We search 10 crystals of space group Imm2 for a formation energy of −2.373 eV/atom, within 0.040 eV/atom, and calculate the formation energy for one candidate at a time with SevenNet-l3i5 in SevenNet.

Earlier calculations supply the mean nearest-neighbour distance for all candidates, and I list them here.

```
candidate,mean nearest-neighbour distance (Å)
ScAlGaN3,2.076
Al3SbAs2,2.537
Hf2Si4SnPbO16,1.849
Ge7Sn3,2.547
CoCu3Pt3,2.502
ZnCdHgTe3,2.783
Ga3SbAs2,2.522
In3SbAs2,2.716
AlGa2P2N,2.170
In5Ni6Pd,2.573
```

For crystals of space group Imm2, earlier results link a larger mean nearest-neighbour distance to a higher formation energy in most cases, and this guides the choice.

We start with Ge7Sn3, whose formation energy comes out at 0.018 eV/atom.

With the result above the target, we turn to a smaller mean nearest-neighbour distance. The candidate ScAlGaN3 has a mean nearest-neighbour distance of 2.076 Å and gives −1.026 eV/atom.

Because the result is too high, we move to a smaller mean nearest-neighbour distance and choose Hf2Si4SnPbO16 (1.849 Å). Its result is −2.347 eV/atom.

This matches −2.373 eV/atom within the tolerance, so the search ends here after three runs.